**Screening crystals of space group P6_3/mmc by maximum zone-centre phonon frequency without LO shift**

11 crystals of space group P6_3/mmc are candidates. Target maximum zone-centre phonon frequency without LO shift: 313 cm⁻¹, within 20 cm⁻¹. Each is calculated in turn with PET-MAD-S 1.6 in UPET. Bulk modulus for each candidate, from earlier calculations:

| candidate | bulk modulus (GPa) |
|---|---|
| ScInO3 | 167 |
| NaSiPb | 39 |
| NaAuSe | 41 |
| K2HgAs | 20 |
| Li2MgSn | 32 |
| RuWN2 | 308 |
| GaHgO2 | 132 |
| HfTiSi | 127 |
| TaMo2N3 | 293 |
| InCuO2 | 134 |
| GaInO3 | 192 |

Among crystals of space group P6_3/mmc, a higher bulk modulus has mostly gone with a higher maximum zone-centre phonon frequency without LO shift in earlier results. The choice follows this.

1. Run 1 is K2HgAs, with maximum zone-centre phonon frequency without LO shift at 140 cm⁻¹.
2. The result is too low, so HfTiSi follows, its bulk modulus higher at 127 GPa. Result 323 cm⁻¹.

This crystal meets the target of 313 cm⁻¹ within tolerance. Search ends.